The aim was a formation energy of −0.1643 eV/atom for Fe4Ni7Pt5 (Cmm2), with a tolerance of 0.0030 eV/atom, reached by varying the share of Fe replaced by Mn. All runs were done in VASP at the PBEsol level. Runs were available for 0, 25, 50, 75 and 100 %, and only for these.

The search began at 50 %, which gave −0.1797 eV/atom. Too low so far. The direction could not be told from one run, so a run at 0 % was added, which gave −0.1427 eV/atom. A linear estimate from the last two runs put the target at about 29 %. The run was made at 25 %, the closest setting available, and gave −0.1642 eV/atom. Since this met the target within the tolerance, the search was complete after three runs.